The aim here is to find which of 10 crystals of three elements has a minimum direct gap of 1.767 eV within 0.100 eV, calculating the minimum direct gap with mBJ in VASP 6.6.1 for one candidate at a time. Each structure entered these calculations after a prior relaxation with PBE. The mean atomic mass, already known for each candidate, is listed in the following table.

```
candidate          mean atomic mass (u)
AlInO3 (R-3c)                     37.96
PbAs2S4 (Pnma)                    69.33
Ga2AsP (R3m)                      61.34
ZnCd2Te3 (I-4m2)                 112.17
GaCuO2 (P6_3/mmc)                 41.32
MgZnSe2 (Cmmm)                    61.91
GaIn2As3 (Imm2)                   87.35
ZnBeO2 (P3m1)                     26.60
Si4GeC5 (R3m)                     24.50
Sr4Se3S (R-3m)                    77.43
```

Since earlier results for crystals of three elements mostly pair a higher mean atomic mass with a smaller minimum direct gap, candidates were chosen with this in mind.

Starting with GaIn2As3, the calculation yields 0.516 eV. Since the result lies below the target, the next candidate has a lower mean atomic mass. It is Ga2AsP, at 61.34 u, and it gives 1.746 eV. That matches 1.767 eV within the tolerance, so this crystal is the one being looked for.